### Which of the crystals that contain aluminium meets a set formation energy

Using VASP with PBE, we calculate the formation energy of 12 crystals that contain aluminium one at a time, until one reaches -1.7113 eV/atom within 0.0700 eV/atom.

Earlier calculations give the mean nearest-neighbour distance of each candidate, listed below.

| candidate | structure | mean nearest-neighbour distance (Å) |
|---|---|---|
| Sc5Al2N7 | R-3m | 2.1867 |
| Al4NiCu2Ag | Pmmm | 2.5824 |
| AlGa2SbAs2 | P3m1 | 2.5200 |
| AlGa3InAs5 | R3m | 2.5013 |
| Al2In2CdHgO8 | Pm | 2.0179 |
| LaTa2AlO8 | Cm | 1.9282 |
| MgAl | WC type | 3.0103 |
| Cs3NbAl2B3 | P-62m | 2.7214 |
| MnAlAu2 | Heusler | 2.7654 |
| Al2BiAs | R3m | 2.5653 |
| Al4Sb3P | Pmm2 | 2.5486 |
| Al4Ga4P7N | Cm | 2.2715 |

The choice is guided by earlier results for crystals that contain aluminium: where the mean nearest-neighbour distance is larger, the formation energy is mostly higher as well.

First up is Al4Ga4P7N: -0.4683 eV/atom.

The value lies above the target. Next is LaTa2AlO8, whose mean nearest-neighbour distance of 1.9282 Å is smaller, and it gives -2.9206 eV/atom.

The linear estimate from the last two results is a mean nearest-neighbour distance of about 2.0975 Å. Al2In2CdHgO8, with 2.0179 Å, is nearest among those left and gives -1.7453 eV/atom.

With this result, the crystal that was looked for is found after three runs.